### Crystals of space group P6_3/mmc screened for a wanted density

This section identifies which of 14 crystals of space group P6_3/mmc has a density of 12.15 g/cm³, within 0.50 g/cm³. We calculated candidates one by one with PET-OMAD-S in UPET.

The mean atomic mass of each candidate is known and given in the table.

```
candidate  mean atomic mass (u)
NaLiS2                    23.51
TaN                       97.48
Pd                       106.42
Zr3Al                     75.16
Al5Co2                    36.11
ZrTi2C                    49.74
Zr2SnC                    78.29
YAl3                      42.46
Pt2Si3                    94.88
WB2                       68.49
Mg3ZnAg2                  59.01
LaSiGe                    79.88
Nb2PC                     57.20
ZrOs2                    157.23
```

Earlier results for crystals of space group P6_3/mmc show that those with a higher mean atomic mass mostly have a higher density. We used this to guide the choice.

We began with Mg3ZnAg2, which gives 5.25 g/cm³.

The value is too low. The next candidate, Pd, has a higher mean atomic mass of 106.42 u and gives 12.13 g/cm³.

This is the crystal that was sought.